The task is to find the strain along [010] under uniaxial stress at which the minimum direct gap of AlGa2As3 (Imm2) reaches 0.839 eV, within 0.010 eV. This is determined by calculations with PBE+D4 in VASP. Permitted settings for the runs: 0, +1, +2 and +3 %.

At 0 %, the calculated value is 0.961 eV. The first run used a setting at one end of the range, and its result was too high. Only settings on one side of it remain, so +1 % is run next. It gives 0.902 eV.

A straight line through the last two runs reaches the target at about +2.1 %. The nearest available setting is +2 %, which gives 0.834 eV. The result is within the tolerance, so no further runs are needed. Total: three runs.